## Which of the crystals of 5 elements has the wanted formation energy

Which of 12 crystals of 5 elements has a formation energy of -3.07 eV/atom, within 0.10 eV/atom? To find out, we calculate the formation energy with PBEsol in VASP 6.6.1 for one candidate after another. The mean nearest-neighbour distance of each candidate is known from earlier calculations and is listed below.

| candidate | structure | mean nearest-neighbour distance (Å) |
|---|---|---|
| LaAgPbTeO6 | F-43m | 2.16 |
| AlTlPt4P3I3 | P3m1 | 2.51 |
| LaScTiBiO6 | R3 | 2.08 |
| BaNa4SrCd2Sb4 | Pm | 3.10 |
| CuAgHgSiTe4 | I-4 | 2.60 |
| Mg2TiMnPt2O8 | C2/m | 1.95 |
| CoPd4PtSiGe2 | Pm | 2.43 |
| MgSc3ZnAlO8 | R3m | 1.99 |
| AlGaIn6Sb6P2 | Imm2 | 2.61 |
| Al2In4AsPN4 | Cm | 2.09 |
| NaLi2TaSe3S | Cm | 2.44 |
| LaCu2BiSe2O2 | P4mm | 2.40 |

In earlier results for crystals of 5 elements, the formation energy was mostly higher when the mean nearest-neighbour distance was larger. The next candidate is chosen with this in mind.

The search begins with LaScTiBiO6, and the result is -2.88 eV/atom. The value is too high, which points to a smaller mean nearest-neighbour distance. The next choice, MgSc3ZnAlO8 at 1.99 Å, yields -3.09 eV/atom. So this is the crystal that was looked for, and no further candidates need to be checked.